The question to be answered is at which pressure the lattice parameter a of NaZn2TlF6 (Pmm2) reaches 4.048 Å, within 0.006 Å. It is answered by calculations with PBE in SIESTA. Only a limited set of settings is available for the calculations, namely 0, 2.5, 5 and 7.5 GPa.

The search is begun at 0 GPa, where 4.130 Å is found.

The next setting is fixed by the observation that pressure usually shortens the lattice parameters. As the present value is too high, the run is made at 5 GPa. It gives 4.051 Å. The required value, 4.048 Å, is reproduced within the tolerance, and the search is concluded.